**Finding a crystal of the required volume per atom among crystals of space group P6_3/mmc**

This search goes through 11 crystals of space group P6_3/mmc one at a time, calculating the volume per atom with r2SCAN+SOC in the unnamed plane-wave code, until one reaches 17.27 Å³ within 0.40 Å³.

The mean atomic mass is available for all the candidates, as follows.

| candidate | mean atomic mass (u) |
|---|---|
| Ni3Ge | 62 |
| ScTaN2 | 63 |
| Ni3Si | 51 |
| TiP | 39 |
| Nb2InC | 78 |
| LuAl3 | 64 |
| MgCd3 | 90 |
| AuSn | 158 |
| Nb2GeC | 68 |
| TiMoN2 | 43 |
| MgWN2 | 59 |

The choice is steered by earlier results for crystals of space group P6_3/mmc, in which mean atomic mass and volume per atom mostly rise together, a higher mean atomic mass going with a larger volume per atom. Starting with Ni3Si: 10.42 Å³. As the result is below the target, the next candidate should have a higher mean atomic mass. MgCd3, at 90 u, comes out at 21.00 Å³. A straight line through the last two results puts the target at a mean atomic mass of about 76 u. Of those left, Nb2InC (78 u) is nearest, and it gives 15.83 Å³. Left the search there after three runs. On present results and the search rule, the wanted mean atomic mass lies between 78 u and 90 u, but no candidate left untried comes within those bounds. The nearest miss was Nb2InC at 15.83 Å³.